Locating a chosen minimum direct gap among crystals of two elements

Among 12 crystals of two elements, we look for one whose minimum direct gap comes to 3.949 eV, allowing 0.200 eV. The minimum direct gap is obtained with AM05 in Elk 10.4.9, candidate by candidate. The crystal structures had been relaxed beforehand with PBE.

Each candidate's mean atomic mass is known beforehand and appears in the table below.

| candidate | structure | mean atomic mass (u) |
|---|---|---|
| SiSn | zinc blende | 73 |
| GaAs | wurtzite | 72 |
| ZrO2 | fluorite | 41 |
| ZrS2 | P4_2/nmc | 52 |
| HfC | P6_3mc | 95 |
| AlN | zinc blende | 20 |
| ZnS | wurtzite | 49 |
| BN | wurtzite | 12 |
| RbF | CsCl type | 52 |
| SrH2 | Pnma | 30 |
| Si7Ge | P-43m | 34 |
| La2O3 | P-3m1 | 65 |

Within crystals of two elements, earlier results show the minimum direct gap mostly falling as the mean atomic mass rises, so that a higher mean atomic mass points to a smaller minimum direct gap. This guides the selection.

For GaAs, the first candidate, the calculation gives 0.167 eV.

Being too low, the value points to a lower mean atomic mass. Accordingly, Si7Ge (34 u) is calculated next, giving 0.351 eV.

With the last value too low, BN is taken next, as its mean atomic mass (12 u) is lower. The calculation yields 8.159 eV.

According to a straight line through the two most recent results, the target corresponds to a mean atomic mass of about 24 u. Of the crystals not yet calculated, AlN, with 20 u, lies nearest, and it gives 3.982 eV.

That matches the target of 3.949 eV within the tolerance, so this is the crystal that was looked for.